We look for a crystal with a transverse speed of sound of 2.83 km/s, give or take 0.20 km/s, among 17 crystals that contain phosphorus. The transverse speed of sound is computed for one candidate after another, with GFN1-xTB in tblite.

The mean atomic mass of each candidate is known beforehand and is shown below.

```
candidate           mean atomic mass (u)
AlGa3InAs3P2 (Cm)                     64
Ga5SbAs3P (R3m)                       73
Al4Ga4P7N (Cm)                        39
B8P3N5 (Cm)                           16
Al2AsP (Pmmm)                         40
Al6As3P2N (P31m)                      39
GaB3P2N2 (Cm)                         24
B3AsP2 (Pmm2)                         28
In3AsP2 (P-4m2)                       80
Al5AsP4 (I-4)                         33
Ga6SbAs2P3 (P3m1)                     65
In7AsP6 (Cm)                          76
Al2Ga3InP6 (Cm)                       47
B4PN3 (Pmm2)                          15
AlGa2AsP2 (C222_1)                    51
AlIn6As2P5 (R3m)                      73
Al2In3As3P2 (R3m)                     69
```

For crystals that contain phosphorus, earlier calculations suggest that the mean atomic mass and the transverse speed of sound tend to move in opposite directions: a higher mean atomic mass mostly means a lower transverse speed of sound. That guides which candidate to try.

First up is B4PN3, with a transverse speed of sound of 8.71 km/s. The value lies above the target, and In7AsP6, whose mean atomic mass of 76 u is higher, is tried next. The result is 2.21 km/s. Following a straight line through the two latest results, we aim for a mean atomic mass of about 70 u. That points to Al2In3As3P2 (69 u), which gives 2.03 km/s. The result for Al2In3As3P2 moved away from the target, against the rule of thumb, so the mean atomic mass is clearly not all that counts. We carry on with the search. Since the result was below the target, I moved to a lower mean atomic mass and tried AlGa3InAs3P2 (64 u), which gave 2.60 km/s. Below the target. AlGa2AsP2 has a lower mean atomic mass, 51 u, and gives 3.03 km/s. This crystal meets the requirement, which finishes the search after five runs.